# Finding a given band gap within crystals that contain gallium

The aim is to find, among 16 crystals that contain gallium, one with a band gap of 0.80 eV, within 0.10 eV. Candidates are calculated one by one with AM05 in Quantum ESPRESSO 7.5. The crystal structures were relaxed beforehand with PBEsol. For guidance, the mean atomic mass of each candidate is given here.

| candidate | mean atomic mass (u) |
|---|---|
| Ga2CdSe4 (I-4) | 81.11 |
| Al2GaSb3 (Imm2) | 81.49 |
| YAlGaN3 (Cm) | 37.94 |
| Ga2In5Sb7 (R3m) | 111.85 |
| GaInO3 (C2/m) | 46.51 |
| GaTlTeSe (P4/mbm) | 120.17 |
| YAl2Ga2InN6 (C2) | 40.10 |
| GaInAsP (Cm) | 72.61 |
| Al2Ga2GeO8 (C2/m) | 30.31 |
| GaP (R-3m) | 50.35 |
| Ga2AsN (P-4m2) | 57.09 |
| Sc2GaInO6 (R3) | 37.04 |
| Cs2GaAgCl6 (Fm-3m) | 65.61 |
| Al6GaN7 (R3m) | 23.55 |
| AlGa3O6 (R3) | 33.21 |
| GaTlTeSe (Fmmm) | 120.17 |

In earlier results for crystals that contain gallium, those with a higher mean atomic mass mostly have a smaller band gap. The choice of candidate follows this trend.

First calculated is YAl2Ga2InN6: 1.45 eV. Above the target. Next is Ga2AsN, whose mean atomic mass is higher at 57.09 u, giving 0.00 eV. Drawing a straight line through the two latest points gives a mean atomic mass near 47.72 u, so GaInO3 (46.51 u) is next. It gives 1.40 eV. A straight line through the last two results puts the target at a mean atomic mass of about 51.04 u. Of the remaining candidates, GaP comes nearest, at 50.35 u, and gives 0.74 eV. The search ends here. This crystal meets the target of 0.80 eV.